## Finding the thickness of a film with (110) faces that gives ZnO (P4_2/mnm) a chosen band gap

At which thickness of a film with (110) faces does the band gap of ZnO (P4_2/mnm) reach 1.95 eV, within 0.03 eV? Calculations with r2SCAN+D3(BJ) in the unnamed code answer this. Only the settings 5.9, 9.8, 13.7 and 17.6 Å are available for runs.

At 13.7 Å, the first run yields 1.43 eV. This lies below the target. To see which way the value moves, a second run is made at 9.8 Å, which gives 1.54 eV. The value moved toward the target without reaching it. Going further, to 5.9 Å, gives 1.94 eV. This meets the target of 1.95 eV within the tolerance, and no further runs are needed.